I search 11 crystals of space group P6_3 for a minimum direct gap of 1.985 eV ± 0.090 eV, calculating one candidate after another with PBEsol in VASP.

For each candidate, the volume per atom is already known from earlier calculations:

```
candidate	volume per atom (Å³)
SbI3	39.5
La3AgSiS7	22.1
GeSnO4	20.4
Y3AlCdS7	20.4
KGaSnO4	17.9
AlI3O9	13.6
GaI3O9	14.1
LaH3O3	9.7
LiS3I	33.3
YH3O3	8.3
AgIO3	16.1
```

Among crystals of space group P6_3, a larger volume per atom has mostly gone with a smaller minimum direct gap in earlier results. This guides which candidate I try next. I start with Y3AlCdS7, which gives 2.139 eV. The result is above the target. Next is La3AgSiS7, whose volume per atom is larger at 22.1 Å³. It gives 1.962 eV. This crystal meets the target, which ends the search after two runs.